### Finding the strain along [001] under uniaxial stress that gives BaLiAgGeSe4 (I-4) a wanted band gap

The question here concerns BaLiAgGeSe4 (I-4): what strain along [001] under uniaxial stress brings its band gap to 0.734 eV, give or take 0.006 eV? Calculations with optB88-vdW, carried out in VASP, provide the answer. Before these calculations, the crystal structures had been relaxed with a different method, namely PBEsol. In answering it, we can draw only on calculations at 0, +1, +2 and +3 %, the settings at which runs are possible.

Starting at 0 %, we obtain 0.670 eV. With the first setting at the end of the range giving a value that is too low, there is only one direction left in which to look. The search therefore continues with +1 %, which yields 0.694 eV. From the last two points, a straight line hits the target at about +2.7 %. Running at +3 %, as close as the settings allow, yields 0.753 eV. Drawing a straight line through the two latest results, we expect the target near +2.4 %. We therefore run at +2 %, the closest setting available, and obtain 0.722 eV. The search ends without a suitable setting. The results for the neighbouring settings +2 % and +3 % lie on either side of the target of 0.734 eV, but neither falls within the tolerance. The closer of the two is +2 %, with 0.722 eV, and a straight line between the two results would reach the target at about +2.4 %.